The task is to find, among 9 crystals of space group Imm2, a crystal whose Debye temperature is 274.7 K to within 6.0 K. Each candidate is calculated in turn with PBEsol, using VASP. To guide the choice, the table below lists the mean atomic mass of each candidate, which is already known.

| candidate | mean atomic mass (u) |
|---|---|
| MgZn2SeS2 | 49.7 |
| In2Se3 | 93.3 |
| Ga2Se2S | 65.9 |
| In2Te3 | 122.5 |
| Ga2InSb3 | 103.3 |
| Al3SbAsP | 51.4 |
| In2S3 | 65.2 |
| GaInBAs3 | 70.0 |
| AlIn2Sb3 | 103.7 |

We can guide the search with a trend seen in earlier results for crystals of space group Imm2: where the mean atomic mass is higher, the Debye temperature is mostly lower. The calculation for Al3SbAsP, our first candidate, yields 367.7 K. Because the value is above the target, we look for a higher mean atomic mass and take In2Se3 (93.3 u). Its result is 170.3 K. From the last two results, a linear estimate gives a mean atomic mass of roughly 71.1 u. Among the candidates left, GaInBAs3 is nearest with 70.0 u. The result is 323.4 K. We were looking for a crystal that meets the target of 274.7 K, and three runs have not produced one. Following the rule that guided the search and taking the results so far into account, such a crystal would need a mean atomic mass somewhere between 70.0 u and 93.3 u. None of the candidates still untried lies in that range, so the search closes here, with the 323.4 K of GaInBAs3 as the closest result.